### Which of the crystals with the antifluorite structure has the wanted elastic constant C12?

Question: which of these 9 crystals with the antifluorite structure reaches an elastic constant C12 of 143 GPa, within 4 GPa? We answer it with PBEsol in Quantum ESPRESSO, one candidate per run. Earlier calculations give the formation energy of each candidate. The table lists them.

```
candidate  formation energy (eV/atom)
Ag2O                             0.23
Al2Cu                           -0.19
Fe2Ni                            0.54
Rh2P                            -0.82
Na2S                            -1.07
Rb2Se                           -1.06
K2S                             -1.09
Li2S                            -1.37
Ca2Pb                           -0.55
```

Among crystals with the antifluorite structure, the elastic constant C12 is mostly higher where the formation energy is higher. This is known from earlier results. We choose candidates with it in mind.

The first candidate is Rh2P. The calculation gives 121 GPa. This falls short. We try Al2Cu, with a higher formation energy of -0.19 eV/atom. It gives 72 GPa. The rule of thumb fails for Al2Cu. Its result moved away from the target. So the formation energy alone does not decide it. We go on. As the value fell short of the target, the next candidate was Fe2Ni, whose formation energy was higher at 0.54 eV/atom. The result was 144 GPa. This matches the target of 143 GPa. The search ends here.